For Li9BiSb2 (Immm), the aim is to find the biaxial strain in the (001) plane at which the in-plane stress comes to -0.72 GPa, within 0.10 GPa, using HSE06 calculations in the unnamed code. Only the settings -1.5, -0.75, +0.75 and +1.5 % were available for the runs.

Starting at +1.5 %, the calculation gives 1.27 GPa. It is known that more stretching needs more tensile stress. With the present value too high, the next run therefore uses +0.75 %, which yields 0.66 GPa. According to a linear estimate from the last two runs, the target lies near -0.95 %. The closest available setting, -0.75 %, gives -0.71 GPa. Here the tolerance is met, and the search stops after three runs in total.